Tuning the mean nearest-neighbour distance of PdSeS (P2_1/c) by biaxial strain in the (010) plane

Using PBEsol in VASP, I searched for the biaxial strain in the (010) plane at which PdSeS (P2_1/c) has a mean nearest-neighbour distance of 2.269 Å, within 0.001 Å. Calculations are possible at -2.4, -1.6, -0.8 and 0 % only, and at no other setting.

I started at 0 %, which gives 2.278 Å. The current value is too high. From physics, stretching a crystal usually moves its atoms apart. The next setting is therefore -0.8 %, and there the value is 2.273 Å. The linear estimate from the last two runs is about -1.44 %. I used -1.6 %, the nearest setting available, and it gives 2.267 Å. The target of 2.269 Å lies between the results for -1.6 % and -0.8 %, two neighbouring settings, but neither result is within the tolerance. The closer of the two is -1.6 %, with 2.267 Å. A straight line between the two results reaches 2.269 Å at about -1.33 %.